This entry searches 15 crystals that contain aluminium for a band gap of 1.52 eV, within 0.20 eV. Each candidate is calculated in turn with WC in Quantum ESPRESSO. All calculations start from structures that had been relaxed with PBE. The mean atomic mass is available for all candidates before the search. The list follows.

| candidate | structure | mean atomic mass (u) |
|---|---|---|
| AlPt | P2_13 | 111.0 |
| AlGa3O6 | R3 | 33.2 |
| Al2InBSb4 | P3m1 | 83.3 |
| Al2O3 | Ia-3 | 20.4 |
| Y2Al3BN6 | P3m1 | 29.5 |
| AlPO4 | P2_1 | 20.3 |
| Sc2Al3BN6 | P3m1 | 22.1 |
| La2AlCoO6 | P4/mmm | 46.0 |
| Sc8AlGaN10 | R-3m | 29.8 |
| Sc2AlGaN4 | Cm | 30.3 |
| LuAlGa2O6 | Cm | 43.7 |
| AlP | zinc blende | 29.0 |
| La2AlFeO6 | Fm-3m | 45.7 |
| Mn2Al4NiHg | Pmmm | 59.6 |
| La2AlRuO6 | P4/mmm | 50.2 |

For crystals that contain aluminium, the band gap mostly falls as the mean atomic mass rises. Earlier results show this. The choice of the next candidate follows it.

Starting with Sc2Al3BN6 gives 2.18 eV.

This is too high. A crystal with a higher mean atomic mass is next: Sc2AlGaN4, with 30.3 u. It gives 0.97 eV.

By a straight line through the last two results, the target lies at a mean atomic mass of about 26.6 u. Among those not yet calculated, AlP is closest, with 29.0 u. Its result is 1.47 eV.

That is close enough to 1.52 eV. This crystal is the one looked for.